Problem: which of 13 crystals of three elements has a density of states near the Fermi level of 1.199 states/eV per atom, within 0.030 states/eV per atom? The density of states near the Fermi level is calculated with WC+SOC in FLEUR, one candidate at a time. The crystal structures were relaxed beforehand with another method, PBEsol. Each candidate's mean atomic mass is listed here:

| candidate | structure | mean atomic mass (u) |
|---|---|---|
| CoNiSi4 | P4/mmm | 38 |
| TiTaC2 | R-3m | 63 |
| Co2NiSi6 | Immm | 38 |
| NiPd2Si6 | Immm | 49 |
| TaVC2 | P4/mmm | 64 |
| GaIn3P4 | Pmmm | 67 |
| TaMoC2 | P4/mmm | 75 |
| TaSiC2 | R-3m | 58 |
| ZrFe2Si2 | I4/mmm | 52 |
| ZrWN | P4/nmm | 96 |
| AlIn2As3 | P-3m1 | 80 |
| PtRhRu2 | I4/mmm | 125 |
| LuFe2Si2 | I4/mmm | 69 |

For crystals of three elements, earlier results suggest that a higher mean atomic mass mostly comes with a higher density of states near the Fermi level. The candidates are picked with this in mind.

Candidate one, TaMoC2, has a density of states near the Fermi level of 0.449 states/eV per atom. Too low. Next is PtRhRu2, chosen for its higher mean atomic mass of 125 u, and it gives 1.207 states/eV per atom. The search therefore ends here, after two runs, with the crystal that reaches 1.199 states/eV per atom.